Films with (001) faces: screening for a given electron affinity

Which of these 10 films with (001) faces has an electron affinity of 2.1 eV, within 0.1 eV? I calculated the electron affinity with PBE in VASP, one candidate at a time.

For each candidate, the band gap from earlier calculations is as follows.

| candidate | crystal structure | film | band gap (eV) |
|---|---|---|---|
| MgSiO3(001) | C2/m | 16.7 Å | 2.66 |
| KClO4(001) | – | 7 Å, O at the surface | 5.43 |
| ZrO2(001) | P2_1/c | 10.6 Å | 3.90 |
| Ta3N5(001) | Cmcm | 5.2 Å | 0.82 |
| Y2HfO5(001) | Cmcm | 5.4 Å | 2.49 |
| KF(001) | – | 8 Å, K at the surface | 5.11 |
| SrI2(001) | Pnma | 8.5 Å | 2.30 |
| MgS(001) | rock salt | 13.1 Å | 2.71 |
| LaLuO3(001) | Pnma | 8.7 Å | 3.19 |
| RbBiO2(001) | C2/c | 7.6 Å | 2.07 |

Among films with (001) faces, a larger band gap has mostly gone with a smaller electron affinity in earlier results, so I let that guide which candidate to try. First candidate: Ta3N5(001), with 4.4 eV. Since the result is above the target, I picked ZrO2(001), with a larger band gap of 3.90 eV. Its result is 3.2 eV. To bring the value down I chose KClO4(001), with a larger band gap (5.43 eV). It gives 2.0 eV. That matches the target of 2.1 eV within the tolerance, so this crystal is the one, found after three runs.